The task is to find the biaxial strain in the (001) plane at which Si4GeSnC4 (Imm2) has a density of 4.373 g/cm³, within 0.009 g/cm³. I use GFN1-xTB in tblite for the calculations. For this exercise, runs are possible at -2, -1, 0, +1 and +2 % only.

At 0 %, the first result is 4.414 g/cm³.
With the value too high, I look at what we know: stretching a crystal usually lowers its density. This points me to +1 %, and that run gives 4.367 g/cm³.
This is within the tolerance of the target, so I stop here after two runs.
Between the runs, an interpolation puts the exact value of 4.373 g/cm³ at about +0.87 %.